Using r2SCAN in VASP, we calculate the effective electron mass of 10 crystals of space group I2_12_12_1 one by one until a value of 0.35 mₑ, within 0.04 mₑ, turns up. The table below lists the band gap for each candidate, taken from earlier calculations.

```
candidate,band gap (eV)
SnSeS,2.01
LaHfNO2,2.87
LaTiNO2,1.62
MgZnC2N4,4.15
AlGaSbAs,1.02
ZnSiSbAs,0.68
TiSeS,1.31
AlAgTeSe,1.60
InAgSeS,0.62
MgSiAsP,1.56
```

Among crystals of space group I2_12_12_1, a larger band gap has mostly gone with a larger effective electron mass in earlier results, and this guides which candidate we try. We start with LaTiNO2. Its effective electron mass comes out as 1.14 mₑ. The value is above the target. A smaller band gap is therefore sought, and InAgSeS (0.62 eV) is calculated next, giving 0.10 mₑ. From the last two results, a linear estimate places the target at a band gap of about 0.86 eV. Among the candidates left, AlGaSbAs with 1.02 eV is nearest. It gives 0.14 mₑ. That's too low, so next is a crystal with a larger band gap: MgSiAsP, at 1.56 eV. It gives 0.34 mₑ. The value is within the tolerance, so the search ends with this crystal after four runs.